At which pressure does the bulk modulus of Mg2Si (antifluorite) reach 64.6 GPa, within 1.0 GPa? We answer this with PBEsol calculations in VASP 6.6.1. The setting must come from the list 0, 2, 4 and 6 GPa, as these are the only values at which a run is possible.

At 0 GPa, the starting point, the calculation yields 56.8 GPa. An extreme setting starts the search, and its result falls short of the target. This leaves candidates on one side only. Among them, 4 GPa comes next and gives 72.3 GPa. From a linear estimate through the last two points, the target lies at about 2.0 GPa. At 2 GPa, the closest available setting, the calculation gives 64.7 GPa. With this value inside the tolerance, the search stops. It takes three runs in all.

All runs from the preceding discussion appear in the table below in the order of their execution.

```
pressure (GPa)	bulk modulus (GPa)
0	56.8
4	72.3
2	64.7
```